Which of 9 crystals of two elements has a mean nearest-neighbour distance of 2.2550 Å, to within 0.0500 Å? To find out, the mean nearest-neighbour distance is calculated for one candidate at a time with PBE+SOC in the unnamed plane-wave code. Each candidate comes with a known mean atomic mass, listed here:

| candidate | mean atomic mass (u) |
|---|---|
| YbS (rock salt) | 103 |
| TaW (Cmmm) | 182 |
| RuAs2 (Pnnm) | 84 |
| TaNb (Cmmm) | 137 |
| RbAu (CsCl type) | 141 |
| TaN (wurtzite) | 97 |
| YbO (rock salt) | 95 |
| BaCu (CsCl type) | 100 |
| SnO2 (P4_2/mnm) | 50 |

The choice is guided by what earlier results show for crystals of two elements: those with a higher mean atomic mass mostly also have a larger mean nearest-neighbour distance.

First up is RbAu: its mean nearest-neighbour distance comes out at 3.6298 Å. The last result is too high. Going to a lower mean atomic mass means SnO2, with 50 u, and its result is 2.0890 Å. To bring the value up, the next choice has a higher mean atomic mass: RuAs2, at 84 u, giving 2.4652 Å. That brings the search to a close, empty-handed. Both the rule used to pick candidates and the results in hand indicate that the crystal sought would have a mean atomic mass in the range from 50 u to 84 u. There is, though, no candidate yet to be tried within that range. Across all three runs, the nearest figure was 2.0890 Å, for SnO2.